The search covers 14 crystals that contain yttrium. For each candidate, UPET 0.3.1 calculates the maximum zone-centre phonon frequency without LO shift with PET-OMat-S. The target is 156.15 cm⁻¹, with a tolerance of 20.00 cm⁻¹.

The following table lists the mean atomic mass of the candidates, which is already known.

```json
[
  {"candidate": "YAu2", "structure": "I4/mmm", "mean atomic mass (u)": 160.9},
  {"candidate": "YAlInN3", "structure": "P4mm", "mean atomic mass (u)": 45.5},
  {"candidate": "YPt3B", "structure": "R-3m", "mean atomic mass (u)": 137.0},
  {"candidate": "Y5Al3N8", "structure": "C2/m", "mean atomic mass (u)": 39.8},
  {"candidate": "YAlN2", "structure": "P-6m2", "mean atomic mass (u)": 36.0},
  {"candidate": "YHfN2", "structure": "P4/mmm", "mean atomic mass (u)": 73.9},
  {"candidate": "YSc2GaN4", "structure": "P1", "mean atomic mass (u)": 38.1},
  {"candidate": "Y4TaN5", "structure": "I4", "mean atomic mass (u)": 60.7},
  {"candidate": "YZnPb", "structure": "Imma", "mean atomic mass (u)": 120.5},
  {"candidate": "CsYCd8", "structure": "C2/m", "mean atomic mass (u)": 112.1},
  {"candidate": "YZnCu", "structure": "Imm2", "mean atomic mass (u)": 72.6},
  {"candidate": "Y3Sc2GaN6", "structure": "P2/m", "mean atomic mass (u)": 42.5},
  {"candidate": "YZnSi", "structure": "P-62m", "mean atomic mass (u)": 60.8},
  {"candidate": "Ca2Y2As2C", "structure": "P-6m2", "mean atomic mass (u)": 60.0}
]
```

Among crystals that contain yttrium, a higher mean atomic mass mostly goes with a lower maximum zone-centre phonon frequency without LO shift. The search uses this to choose the next candidate.

The search begins with Y3Sc2GaN6, which gives a maximum zone-centre phonon frequency without LO shift of 617.07 cm⁻¹. The value exceeds the target. A crystal with a higher mean atomic mass is chosen next: YZnPb, at 120.5 u. It gives 184.52 cm⁻¹. The linear estimate through the last two points is a mean atomic mass of about 125.6 u. No remaining candidate matches it exactly. YPt3B is nearest, at 137.0 u, and gives 430.77 cm⁻¹. YPt3B breaks the expected tendency. Its result is further from the target than before. The mean atomic mass is therefore not the only factor. Since the value is too high, the next crystal needs a higher mean atomic mass. YAu2 has a mean atomic mass of 160.9 u. Its calculated value is 158.39 cm⁻¹. This crystal meets the tolerance. The search among candidates is complete.